Screening of point defects in crystals that contain copper for a target defect formation energy

The aim of this search is to identify, among 10 point defects in crystals that contain copper, one whose defect formation energy equals 2.385 eV to within 0.100 eV. Each candidate was calculated individually with UPET 0.3.1 at the PET-MAD-S 1.6+D3(BJ) level.

The following table lists, for each candidate, the maximum shift of a host atom established in earlier calculations.

```
candidate    crystal structure                                      defect  max. shift of a host atom (Å)
ScCu3Se3                   R-3           Se interstitial, cell of 29 atoms                           1.30
GaCuTe2                  I-42d                Cu vacancy, cell of 31 atoms                           0.13
BaCu2Se2                I4/mmm         Cu-on-Se antisite, cell of 25 atoms                           0.19
CuAgHgGeTe4                I-4         Te-on-Ge antisite, cell of 32 atoms                           0.29
GaCuSeS             I2_12_12_1          S-on-Se antisite, cell of 32 atoms                           0.17
Cu2ZnSnS4                  I-4         Sn-on-Zn antisite, cell of 32 atoms                           0.73
AlInCu2Se4                 I-4                In vacancy, cell of 31 atoms                           0.21
GaCuSe2                  I-42d                Cu vacancy, cell of 31 atoms                           0.13
NaCuSe                  P4/nmm                Se vacancy, cell of 23 atoms                           1.06
InCu7O4                   C2/m  Cu vacancy (site 2 of 4), cell of 23 atoms                           0.07
```

Previous results for point defects in crystals that contain copper show a general tendency for the defect formation energy to be higher when the maximum shift of a host atom is larger, and candidates were chosen with this in mind.

1. The first candidate is the Te-on-Ge antisite in CuAgHgGeTe4, for which the defect formation energy comes out at 1.400 eV.
2. This is too low, so a crystal with a larger maximum shift of a host atom was chosen next: the Sn-on-Zn antisite in Cu2ZnSnS4, with a maximum shift of a host atom of 0.73 Å. It gives 2.440 eV.

The search thus ends with this crystal, whose value agrees with the target of 2.385 eV within the tolerance.